Which of 8 crystals that contain phosphorus has a band gap of 9.061 eV, within 0.200 eV? Candidates are calculated one at a time with G0W0@PBE in VASP 6.6.1. The geometries were taken from earlier relaxations with r2SCAN.

Each candidate is listed below with its known mean atomic mass.

\begin{tabular}{lrr}
\hline
candidate & structure & mean atomic mass (u) \\
\hline
AlPO4 & I-4 & 20 \\
AlP & wurtzite & 29 \\
GaInP2 & P3m1 & 62 \\
NiSi3P4 & I-42m & 33 \\
AlGa3P4 & P-43m & 45 \\
GaB2PN2 & P3m1 & 25 \\
KPTeH2O3 & Cm & 31 \\
AlIn2AsP2 & P3m1 & 66 \\
\hline
\end{tabular}

The choice was guided by earlier results for crystals that contain phosphorus, in which a higher mean atomic mass mostly comes with a smaller band gap.

The first candidate is GaB2PN2, with a band gap of 1.860 eV.

Because the result is too low, AlPO4 is calculated next, as its mean atomic mass of 20 u is lower. It gives 9.059 eV.

This is the crystal being searched for, and the search ends after two runs.